# In2O3 (Pbcn): setting the formation energy by share of In replaced by Sc

The goal is the share of In replaced by Sc at which In2O3 (Pbcn) has a formation energy of -2.8234 eV/atom, to within 0.1000 eV/atom. Runs use r2SCAN in VASP 6.6.1. The calculations can be run at 0, 25, 50, 75 and 100 % and at no other settings.

The first run, at 0 %, gives -1.8392 eV/atom. 25 % is tried next and gives -2.3241 eV/atom. It was the only direction left, because the first run used an extreme setting and its value was too high. A straight line through the last two runs reaches the target at about 51 %. The nearest available setting is 50 %, which gives -2.8157 eV/atom. This matches the target of -2.8234 eV/atom within tolerance. The search stops after three runs.